Among 8 crystals that contain cerium, one with a net spin moment per atom of 0.10 μB within 0.01 μB is sought. Candidates are calculated one after another using PBEsol in GPAW 26.7.0.

The density of states near the Fermi level of every candidate is known from earlier calculations and is given in the following table.

<table>
<tr><th>candidate</th><th>structure</th><th>DOS within 0.2 eV of the Fermi level (states/eV per atom)</th></tr>
<tr><td>Ba2CeRuO6</td><td>Fm-3m</td><td>0.40</td></tr>
<tr><td>Ce2AsO2</td><td>I4/mmm</td><td>1.81</td></tr>
<tr><td>CeTe</td><td>CsCl type</td><td>3.88</td></tr>
<tr><td>CeZn2In3Rh</td><td>P-4m2</td><td>1.15</td></tr>
<tr><td>Ce2SbO2</td><td>I4/mmm</td><td>1.98</td></tr>
<tr><td>CeIn3Hg2Rh</td><td>P-4m2</td><td>1.23</td></tr>
<tr><td>CeAlGe</td><td>I4_1md</td><td>2.14</td></tr>
<tr><td>CePt</td><td>CsCl type</td><td>3.09</td></tr>
</table>

Earlier results for crystals that contain cerium show that those with a higher density of states near the Fermi level mostly have a larger net spin moment per atom. This trend guides the choice of candidates.

CeZn2In3Rh is taken first and gives 0.07 μB. This is too low, so a crystal with a higher density of states near the Fermi level is taken next: CeIn3Hg2Rh, whose density of states near the Fermi level is 1.23 states/eV per atom. It gives 0.09 μB. This crystal thus meets the target of 0.10 μB within the tolerance and ends the search after two runs.